The search is for a crystal among 9 crystals that contain boron whose elastic constant C33 is 135 GPa, within 10 GPa. Candidates are calculated one at a time with PET-OMAD-S in UPET. For each candidate the formation energy is already known from earlier work of this kind and appears in the table that follows.

| candidate | formation energy (eV/atom) |
|---|---|
| TiNbB4 (P6/mmm) | -0.97 |
| GaInBAs3 (P3m1) | 0.08 |
| NaBS2 (R3m) | -0.34 |
| YZr3B8 (P6/mmm) | -0.97 |
| ScNbB4 (P6/mmm) | -0.92 |
| GaCu2BTe4 (I-4) | -0.01 |
| InBAsP (R3m) | 0.03 |
| InBP2 (R3m) | 0.12 |
| GaAg2BS4 (I-4) | -0.41 |

Previous results for crystals that contain boron show formation energy and elastic constant C33 mostly moving in opposite directions, those with a higher formation energy having a lower elastic constant C33. This guides the selection.

The calculation for the first candidate, ScNbB4, yields 338 GPa. Since the value is too high, NaBS2 is chosen next for its higher formation energy of -0.34 eV/atom. It yields 133 GPa. This crystal meets the target, and the search ends after two runs.